# A search over crystals of three elements for a chosen minimum direct gap

We search 9 crystals of three elements for a minimum direct gap of 4.25 eV, allowing a deviation of 0.20 eV. The calculations, one candidate at a time, use rev-vdW-DF2 in CP2K 2026.2. All calculations start from structures that were relaxed with r2SCAN in a previous step.

For each candidate we already know the mean atomic mass, as listed below.

```
candidate  structure  mean atomic mass (u)
HfSn3O8         Cmmm                 55.22
Sc3In2N5        Immm                 43.45
Al7As6P          R3m                 47.81
NaSbF4          R-3m                 36.79
NaMgF3          Pnma                 20.86
TiZnO3           R-3                 32.25
Nb2Pd3Se8       Pbam                 87.45
ScGaN2          Pmmn                 35.67
ZrAl2O5         Cmcm                 28.15
```

Since earlier results for crystals of three elements show that those with a higher mean atomic mass mostly have a smaller minimum direct gap, we let the mean atomic mass guide our choice.

As a first candidate we take HfSn3O8, which gives 1.02 eV. Because the value is below the target, we look for a lower mean atomic mass and take ZrAl2O5 (28.15 u). Its result is 4.99 eV. From the last two results, a linear estimate gives a mean atomic mass of roughly 33.20 u. Among the candidates left, TiZnO3 is nearest with 32.25 u. The result is 3.09 eV. After three runs, the search ends without a match. Judging by the results so far and the rule that guided the search, the crystal we want should have a mean atomic mass between 28.15 u and 32.25 u, yet none of the untried candidates falls in that range. The closest result was that of ZrAl2O5, at 4.99 eV.